How the pressure was adjusted to set the minimum direct gap of SiO2 (C222_1)

For SiO2 (C222_1), we looked for the pressure at which the minimum direct gap was 5.751 eV, give or take 0.009 eV. We ran PBEsol in the unnamed plane-wave code at one setting after another. We restricted ourselves to 0, 1.5, 3 and 4.5 GPa, because no calculations could be carried out at any other setting.

The first run, at 1.5 GPa, gave 5.703 eV.

That was too low. To learn which way the value changed, we ran a second calculation at 3 GPa, which gave 5.753 eV.

Since this was close enough to the target of 5.751 eV, no further runs were needed.

By interpolating between the runs, we found that the value would be exactly 5.751 eV at about 2.94 GPa.